In this exercise we ask at which biaxial strain in its plane the mean nearest-neighbour distance of Pt4SeS7 (single layer) reaches 2.4320 Å, within 0.0006 Å. We answer the question with GFN1-xTB calculations in tblite. Keep in mind that runs are available only at 0, +0.5, +1 and +2 %, so the answer has to be one of these values.

Our first run is at 0 %, and it comes out at 2.4295 Å. Our current result is too low, and we know that stretching a crystal usually moves its atoms apart. This tells us which side of the range to search, and the next run, with +1 %, gives 2.4349 Å. A linear estimate from the last two runs puts the target at roughly +0.46 %. The nearest setting available is +0.5 %, which gives 2.4321 Å. The result is within the accepted tolerance, so we can stop.